Among 12 films with (010) faces that contain iridium, we look for one with a density of states near the Fermi level of 0.62 states/eV per atom within 0.05 states/eV per atom, calculating candidates one at a time with PBEsol in Quantum ESPRESSO 7.5.

The mean nearest-neighbour distance of each candidate, known from earlier calculations, is listed below.

```
candidate      crystal structure                    film  mean nearest-neighbour distance (Å)
TiIrO4(010)               P2_1/c                   9.7 Å                                1.899
Al4Cu5Ir(010)               C2/m                   4.0 Å                                2.434
PtIrSiGe(010)             P2_1/m                   7.2 Å                                2.374
IrTe2(010)                  C2/m                   4.0 Å                                2.526
NbIrSi(010)                 Pnma                   7.6 Å                                2.454
CoPt2Ir(010)                   –  8 Å, Co at the surface                                2.554
NiPt2Ir(010)                   –  8 Å, Ni at the surface                                2.554
IrGe(010)                   Pnma                   7.1 Å                                2.414
Pd3Ir(010)                P2_1/m                   3.9 Å                                2.547
IrWO4(010)                  Cmmm                  13.4 Å                                1.956
AgPt2Ir(010)                   –  8 Å, Ag at the surface                                2.674
PtIr(010)                      –  8 Å, Ir at the surface                                2.653
```

The choice uses the trend found earlier for films with (010) faces that contain iridium: a larger mean nearest-neighbour distance mostly comes with a higher density of states near the Fermi level.

The search begins with PtIrSiGe(010), with a density of states near the Fermi level of 0.46 states/eV per atom. Being too low, the result calls for a larger mean nearest-neighbour distance. NbIrSi(010), with 2.454 Å, gives 0.79 states/eV per atom. From the last two results, a straight line suggests a mean nearest-neighbour distance of about 2.413 Å. IrGe(010), with 2.414 Å, is nearest among the rest and gives 0.52 states/eV per atom. This is too low, so a crystal with a larger mean nearest-neighbour distance follows: Al4Cu5Ir(010) (2.434 Å), which gives 0.59 states/eV per atom. This crystal matches the target of 0.62 states/eV per atom within tolerance and is the one sought, found after four runs.